### Dependence of the minimum direct gap of Al2B3As5 (C2) on thickness of a film with (100) faces

To locate the thickness of a film with (100) faces that brings the minimum direct gap of Al2B3As5 (C2) to 0.950 eV (tolerance 0.020 eV), we carried out a series of PBEsol calculations with CP2K. Structural relaxation had been carried out beforehand using r2SCAN. Calculations are available only at the following settings: 4.1, 8.2, 12.4 and 16.5 Å.

At 4.1 Å, the calculation gives 0.623 eV.

A value below the target at the limiting setting restricted the search to the settings on the opposite side. Accordingly, 12.4 Å was chosen for the second run, and it gave 0.885 eV.

The last step went in the right direction but not far enough, so the next run was made further on, at 16.5 Å. It gives 0.944 eV.

The result is within the tolerance, so no further runs were required.